The aim is to find the strain along [110] under uniaxial stress at which LiZnP (half-Heusler) has a volume per atom of 15.36 Å³ (tolerance 0.01 Å³). Calculations were run with PBEsol in VASP. The available settings are limited to 0, +0.75, +1.5 and +2.25 %.

Starting at 0 %, the value obtained is 15.22 Å³. The current value is too low, and stretching a crystal usually gives it more volume. The search therefore continued with +0.75 %, which produced 15.29 Å³. From a linear estimate the target should lie at roughly +1.50 %. The run is made at +1.5 %, the closest available setting, and returns 15.37 Å³. The value is accepted, being within the tolerance, and the search ends.